Goal: a mean nearest-neighbour distance of 2.1049 Å for ZrTi6N7 (C2/m), within 0.0020 Å, by adjusting the biaxial strain in the (001) plane. All runs use PBEsol in Quantum ESPRESSO 7.5. Calculations can be run at -1.6, -0.8, 0, +0.8 and +1.6 %, but not at values in between or beyond these.

I start at 0 %, which gives 2.0869 Å. The value so far is too low. Since stretching a crystal usually moves its atoms apart, I moved to +0.8 %, which gave 2.0959 Å. A linear estimate from the last two runs puts the target near +1.60 %, so I run at +1.6 %, the closest setting available. It gives 2.1035 Å. This result is close enough to the target of 2.1049 Å, and I end the search after three runs.

The table below lists every run described above, in the order I made them.

```
strain (%)  mean nearest-neighbour distance (Å)
0                                        2.0869
0.8                                      2.0959
1.6                                      2.1035
```